The goal is a crystal with a lattice parameter b of 4.56 Å, within 0.04 Å. The candidates are 9 crystals of space group Pmmn that contain nitrogen. We compute them one after another with r2SCAN in the unnamed code. The mean atomic mass is already known for every candidate, as listed below.

| candidate | mean atomic mass (u) |
|---|---|
| ZrHfN2 | 74 |
| Ti2CN | 30 |
| ScZrN2 | 41 |
| ScGaN2 | 36 |
| YScN2 | 40 |
| Zr2CN | 52 |
| Hf2CN | 96 |
| ScAlN2 | 25 |
| HfVN2 | 64 |

Among crystals of space group Pmmn that contain nitrogen, those with a higher mean atomic mass mostly have a larger lattice parameter b, according to earlier results. The search uses this trend.

We start with ZrHfN2, which gives 5.46 Å. The value lies above the target, so we move to a lower mean atomic mass. Ti2CN has 30 u and gives 4.27 Å. Fitting a straight line to the last two results gives a mean atomic mass of about 41 u. Of the candidates left, ScZrN2 lies closest with 41 u. The calculation returns 4.54 Å. With this result inside the tolerance, the search identifies this crystal and stops.